Screening crystals that contain iron for density

Calculations with PBEsol in VASP determine the density of 9 crystals that contain iron, one at a time, until one comes to 6.105 g/cm³, within 0.200 g/cm³.

The candidates and their known mean atomic masses are:

```
candidate	structure	mean atomic mass (u)
Fe3NiAsP	Pmn2_1	55.35
FeCo8Se3S5	I4mm	54.38
Fe5Co2Pd2Pt	Amm2	80.50
Fe6CoPt	P4/mmm	73.64
Fe4Co6NiPt	Fmm2	69.23
Fe3Co2Ni7	Amm2	58.02
Fe3Ni	Cu3Au type	56.56
FeGe	P6_3/mmc	64.24
VFeP	half-Heusler	45.92
```

Earlier data on crystals that contain iron show that the density is mostly higher where the mean atomic mass is higher. This holds for crystals that contain iron and directs the search. A first calculation for Fe3Co2Ni7 yields 9.112 g/cm³. With the value too high, the next candidate is VFeP, with a lower mean atomic mass (45.92 u). It yields 6.205 g/cm³. This crystal satisfies the target, and no further candidates are needed.